Locating the strain along [110] under uniaxial stress at which BN (zinc blende) attains a given minimum direct gap

For BN (zinc blende), the question is which strain along [110] under uniaxial stress brings the minimum direct gap to 8.77 eV, within 0.03 eV. This is answered by calculations with PBEsol in VASP. Runs are limited to -3, -2, -1 and 0 %, and no intermediate settings are available.

At -3 %, the starting point, the result is 8.26 eV.

At the extreme setting used first, the value was too low. Settings on one side are therefore the only ones left, and -1 % was tried next. It gave 8.62 eV.

A straight line through the last two runs reaches the target at about -0.2 %. The nearest available setting is 0 %, which gives 8.79 eV.

This lies within the tolerance, and the search is complete after three runs in total.